Our target is a lattice parameter a of 3.827 Å for BiClO (P4/nmm), within 0.003 Å. We vary the pressure and calculate each setting with LDA in GPAW. We restrict the search to 0, 2, 4 and 6 GPa, since the setup allows runs at these settings only.

The first result is 3.845 Å, at 0 GPa. The result so far is too high. Since pressure usually shortens the lattice parameters, the search moves to 4 GPa, which gives 3.811 Å. A straight line through the last two runs reaches the target at about 2.1 GPa. The nearest available setting is 2 GPa, and it gives 3.828 Å. The value is close enough to 3.827 Å, so no further runs follow.